Screening films that contain tungsten for a target surface energy

The question is which of 11 films that contain tungsten has a surface energy of 2.19 J/m², to within 0.10 J/m². Candidates are calculated one after the other with PET-OMAD-S in UPET.

Previous calculations have determined the mean nearest-neighbour distance of all candidates. The table gives these results.

| candidate | crystal structure | film | mean nearest-neighbour distance (Å) |
|---|---|---|---|
| WGe2(101) | I4/mmm | 9.3 Å | 2.6380 |
| WTeO6(10-10) | R-3 | 5.9 Å | 1.8224 |
| WMoN2(110) | Pmm2 | 5.0 Å | 2.0601 |
| WC(001) | Cmcm | 5.9 Å | 2.0053 |
| MgWO4(001) | P2/c | 7.5 Å | 1.8478 |
| WB(110) | I4_1/amd | 4.4 Å | 2.0330 |
| WO3(100) | P4/ncc | 10.7 Å | 1.7924 |
| TaW2Mo2(010) | Fmm2 | 4.5 Å | 2.5856 |
| W2Mo(10-10) | CdI2 type | 15.4 Å | 2.6389 |
| W2MoSi6(010) | Fmmm | 7.9 Å | 2.5450 |
| TaWMo2(110) | Heusler | 9.0 Å | 2.6615 |

Earlier work on films that contain tungsten links the mean nearest-neighbour distance to the surface energy. Where the mean nearest-neighbour distance is larger, the surface energy is mostly higher as well. This guides the selection.

The calculation begins with TaWMo2(110) and yields 3.14 J/m².

The result is above the target. Moving to a smaller mean nearest-neighbour distance leads to WMoN2(110), whose mean nearest-neighbour distance is 2.0601 Å. The calculation gives 1.85 J/m².

Since the result is too low, a candidate with a larger mean nearest-neighbour distance is chosen. W2MoSi6(010) has a mean nearest-neighbour distance of 2.5450 Å and gives 2.47 J/m².

The search ends without a match. The results so far and the rule that guided the search put the mean nearest-neighbour distance of the wanted crystal between 2.0601 Å and 2.5450 Å. None of the untried candidates falls in that range. The closest result was that of W2MoSi6(010), at 2.47 J/m².